## Finding a target mean nearest-neighbour distance among crystals of four elements

This search goes through 12 crystals of four elements, calculating the mean nearest-neighbour distance of each in turn with PET-OMat-S+D3(BJ) in UPET, until one reaches 2.7171 Å within 0.0200 Å. For guidance, the known mean atomic mass of each candidate appears in the following table.

| candidate | structure | mean atomic mass (u) |
|---|---|---|
| ScGaInN3 | P2_1 | 45 |
| Li2Sc2TeSe3 | R3m | 59 |
| Ti2AlNi2P | R3m | 45 |
| Mg2Zn2Br3Cl5 | P1 | 50 |
| MgGaSe2I | P2/m | 76 |
| LaZnSbO | P4/nmm | 86 |
| ZrHf2TiS8 | P2/m | 63 |
| Zr4HfPtS12 | C2/m | 62 |
| AlIn3Sb2P2 | Amm2 | 85 |
| ZnAgPS4 | I-4 | 47 |
| Bi5SbTe7Se2 | P3m1 | 148 |
| Sn2TeSe2S | P2/m | 93 |

Earlier results for crystals of four elements show that those with a higher mean atomic mass mostly have a larger mean nearest-neighbour distance. This guides the choice.

For MgGaSe2I, the first candidate, the mean nearest-neighbour distance is 2.6246 Å.

Below target, so the search moves to a higher mean atomic mass: LaZnSbO at 86 u gives 2.5621 Å.

The result for LaZnSbO moved away from the target, against the rule of thumb, so mean atomic mass is not all that counts. The search goes on. With the value too low, Sn2TeSe2S is tried next for its higher mean atomic mass of 93 u. Result: 2.7232 Å.

That matches the target of 2.7171 Å, so this is the crystal the search was looking for. Total: three runs.